## Screening crystals that contain rhenium by formation energy

The question was which of 10 crystals that contain rhenium reaches a formation energy of -2.936 eV/atom within 0.100 eV/atom, and we answered it by calculating one candidate at a time with PBEsol in Quantum ESPRESSO 7.5. For each candidate the mean nearest-neighbour distance is already known from earlier calculations:

```
candidate	mean nearest-neighbour distance (Å)
ReMoO6 (P4/mmm)	1.87
La3ReO8 (Cmcm)	2.07
ZnAgRe2 (P4/mmm)	2.61
Re3Si (Pm-3n)	2.48
GaCoRe2 (Heusler)	2.57
CsReO4 (I4_1/amd)	1.96
LaReBiSb (I4/mmm)	2.98
Be4GaRe (F-43m)	2.27
ReB2 (P6_3/mmc)	1.95
RuRe (CsCl type)	2.64
```

Among crystals that contain rhenium, a larger mean nearest-neighbour distance has mostly gone with a higher formation energy in earlier results, and this guides which candidate to try. A first calculation for LaReBiSb yields a formation energy of -0.111 eV/atom. This is too high, so we turned to a crystal with a smaller mean nearest-neighbour distance: La3ReO8, whose mean nearest-neighbour distance is 2.07 Å, gives -2.924 eV/atom. That is close enough to the target, -2.936 eV/atom, and the search ends with this crystal after two runs.